### Crystals of space group P2/m screened by density

This search looked among 11 crystals of space group P2/m for one with a density of 6.1 g/cm³, within 0.2 g/cm³. Candidates were calculated one after another using SevenNet-l3i5 in SevenNet.

Each candidate's mean atomic mass was known beforehand, as listed here.

\begin{tabular}{lr}
\hline
candidate & mean atomic mass (u) \\
\hline
NbMo3 & 95 \\
Ti3SiO8 & 25 \\
SiGeSn2O8 & 39 \\
YScAl2N4 & 30 \\
Ti3NbO8 & 30 \\
Sc2AlIn3N6 & 45 \\
Mg3HgF8 & 35 \\
HfTi2SiO8 & 36 \\
Hf3SiO8 & 58 \\
Zr3SiO8 & 36 \\
Rb2Cd8AsP5 & 81 \\
\hline
\end{tabular}

Among crystals of space group P2/m, a higher mean atomic mass mostly went with a higher density in earlier results, and the search made use of this. The search began with NbMo3, whose density came out as 9.6 g/cm³. To bring the value down, a lower mean atomic mass was needed. Sc2AlIn3N6, with a mean atomic mass of 45 u, came next and gave 6.4 g/cm³. From the last two results, a straight line pointed to a mean atomic mass of about 40 u. The remaining crystal closest to this was SiGeSn2O8, with 39 u. Its result was 6.1 g/cm³. The search ended here, since this crystal was the one being looked for.